## Control of the share of Se replaced by Te to set the mean nearest-neighbour distance of Pt2SnSe4S2 (single layer)

Calculations with r2SCAN (VASP 6.6.1) are used to find the share of Se replaced by Te that brings the mean nearest-neighbour distance of Pt2SnSe4S2 (single layer) to 2.4861 Å, within 0.0040 Å. Calculations are available only at the following settings: 0, 25, 50, 75 and 100 %.

The search starts at 50 %, giving 2.5094 Å. Too high. To determine the trend, a second run is made at 100 %, yielding 2.5556 Å. Taking the last two results as linear gives about 25 % for the target. The nearest available setting is 25 %, with 2.4879 Å. This meets the target of 2.4861 Å within tolerance, and the search stops.

The table below lists every run in the sequence in which it was carried out.

```
share replaced (%)  mean nearest-neighbour distance (Å)
50                                               2.5094
100                                              2.5556
25                                               2.4879
```